Going through crystals of space group Pm for one with the wanted minimum optical phonon frequency

We want a crystal with a minimum optical phonon frequency of 16 cm⁻¹, within 4 cm⁻¹, from a list of 14 crystals of space group Pm. Method: PET-OMat-S, program: UPET, one candidate per run.

The table below gives the volume per atom of each candidate, taken from earlier calculations.

```
candidate    volume per atom (Å³)
Fe4CoNi                     11.44
TaNbN2                      11.69
PdPt3Ge4                    16.80
Co2Ni2SiGe                  11.25
CoNi4Pt3Si8                 13.36
BaZn4Pb7S12                 25.00
Co3PtSi2Ge2                 13.44
Ti4CoPt3Si8                 15.29
Al3GaSb2As2                 26.77
Zr2TiPtSi4                  16.29
Si5Sn3                      25.59
ZrSi4GeN8                   12.03
TaNi6Ir2Si3                 12.35
HfTi2MoSi4                  15.22
```

Earlier work on crystals of space group Pm suggests a rule of thumb: where the volume per atom is larger, the minimum optical phonon frequency is mostly lower. We follow it here.

First candidate: PdPt3Ge4, with a minimum optical phonon frequency of 44 cm⁻¹. Since the value exceeds the target, the next candidate is Si5Sn3, whose volume per atom is larger at 25.59 Å³. Its result is 12 cm⁻¹. That matches 16 cm⁻¹ within the tolerance, so this is our crystal.